Question: at which biaxial strain in the (0001) plane does the density of AlGa3O6 (R3) reach 5.510 g/cm³, within 0.010 g/cm³? Answered with PBE calculations in Quantum ESPRESSO 7.5. Runs are limited to -1, 0, +1 and +2 %.

The first run, at +1 %, gives 5.584 g/cm³. The value so far is too high. Since stretching a crystal usually lowers its density, the next setting is +2 %, which gives 5.510 g/cm³. This is within the tolerance, so the search ends.